**Determination of the biaxial strain in the (111) plane at which LaAlO3 (cubic perovskite) attains a specified mean nearest-neighbour distance**

The aim is a mean nearest-neighbour distance of 2.0408 Å (tolerance 0.0020 Å) for LaAlO3 (cubic perovskite), to be reached by adjusting the biaxial strain in the (111) plane. All runs are carried out with GPAW 26.7.0 at the PBE level. No settings other than -2, -1, 0, +1 and +2 % are available for runs.

The search is begun at 0 %, where 2.0679 Å is found. The current value being too high, the next setting is taken on the side indicated by the fact that stretching a crystal usually moves its atoms apart. At −2 %, 2.0420 Å is found. Agreement with the target within the tolerance is reached, and the search is closed, two runs having been made.